# Locating the biaxial strain in the (0001) plane that yields the required density of states near the Fermi level in Nb3AlC2 (P6_3/mmc)

At which biaxial strain in the (0001) plane does the density of states near the Fermi level of Nb3AlC2 (P6_3/mmc) come to 0.23 states/eV per atom, within 0.01 states/eV per atom? Calculations with PBEsol, run in the unnamed plane-wave code, are used to find out. Results can only be obtained for -2, -1, 0, +1 and +2 %.

A first run at 0 % yields 0.29 states/eV per atom. Too high, but with only one point the direction is unclear. A second run at -2 % gives 0.24 states/eV per atom. That is close enough to the target of 0.23 states/eV per atom, and the search stops after two runs.